# Solution sheet: biaxial strain in the (010) plane and the density of BaZrS3 (Pnma)

For BaZrS3 (Pnma), the density should be 4.52 g/cm³, within 0.01 g/cm³. Which biaxial strain in the (010) plane gives this? CHGNet 0.3.0+D3(BJ) calculations in the chgnet package are used to find out. We can run the calculation at -3, -1.5, 0, +1.5 and +3 % only.

Start at +1.5 %. The result is 4.30 g/cm³. The result is too low. Recall that stretching a crystal usually lowers its density. We therefore try 0 % and get 4.38 g/cm³. From the last two runs, a straight line puts the target at about −2.6 %. The nearest setting is −3 %. There we get 4.51 g/cm³. The search ends here. At −3 %, the value is 4.51 g/cm³, within the tolerance.